Candidates among crystals that contain nickel for a required density

Among 11 crystals that contain nickel, a crystal with a density of 9.7 g/cm³ (tolerance 0.3 g/cm³) is sought. Candidates are calculated one after the other with PBEsol using VASP 6.6.1.

Known values of the mean atomic mass are given for all candidates in the following table.

```
candidate    structure  mean atomic mass (u)
NiAu2Sn         P4/mmm                 142.8
LiNi2Ag3H4        Amm2                  45.2
Ta6ZnNi           Pm-3                 151.2
NiCu2Sn             Pm                  76.1
NiCu2Ag3Sn2        R3m                  93.4
Co2NiPtSi4        Pmm2                  60.5
CoNi7Si3Ge          Pm                  52.2
NiRh3            P-6m2                  91.9
Hf2TiNiSi8          Pm                  57.4
CoNi2Pt2           R3m                 113.3
Li2HfNiS4         P2/m                  47.4
```

In earlier results for crystals that contain nickel, the mean atomic mass and the density mostly rise together: a higher mean atomic mass is accompanied by a higher density. The choice of candidates follows this trend. The first candidate is Li2HfNiS4, and its density comes out as 4.8 g/cm³. Too low a value calls for a higher mean atomic mass, and NiCu2Ag3Sn2, with 93.4 u, is calculated next, yielding 9.7 g/cm³. The crystal looked for is thus identified, its result matching the target of 9.7 g/cm³.